Matching a target mean nearest-neighbour distance within a set of crystals that contain nickel

Objective: one of 9 crystals that contain nickel with a mean nearest-neighbour distance of 2.52 Å, to within 0.02 Å. Method: r2SCAN+rVV10 in the unnamed code, one candidate per run. Prior values of mean atomic mass for every candidate are given in the table below.

| candidate | structure | mean atomic mass (u) |
|---|---|---|
| MnNiO3 | R-3 | 32.3 |
| NiO2 | I4_1/amd | 30.2 |
| CoNiIrSi6 | Imm2 | 53.2 |
| ZrNi2Si2 | I4/mmm | 53.0 |
| Ni2Pd4Si3 | Amm2 | 69.7 |
| LiNi8 | I4/mmm | 52.9 |
| NiSn | Pnma | 88.7 |
| InNi2Cu | I4/mmm | 73.9 |
| NiPtSi2 | Pmc2_1 | 77.5 |

Earlier results for crystals that contain nickel show that a higher mean atomic mass mostly accompanies a larger mean nearest-neighbour distance. This trend guides the choice of candidates.

Initial candidate: Ni2Pd4Si3, with 2.36 Å. The last value lies below the target. Moving to a higher mean atomic mass, NiSn (88.7 u) is calculated, and 2.51 Å is obtained. This is the crystal that was sought, and the search ends.